At which pressure does the mean nearest-neighbour distance of ScAgF4 (P4/mmm) reach 2.09 Å, within 0.01 Å? Calculations with PBEsol in VASP 6.6.1 answer this. Calculations can be run only at the settings 0, 4, 8 and 16 GPa, so the answer has to be taken from among these values.

At 0 GPa, the first run yields 2.16 Å. Here the value is too high, and pressure usually brings the atoms closer together. This points to 4 GPa as the next setting, which yields 2.13 Å. A linear estimate from the last two results places the target near 9.3 GPa, so the next run is at 8 GPa, the closest setting. It gives 2.10 Å. This meets the target of 2.09 Å within the tolerance, and no further runs are needed.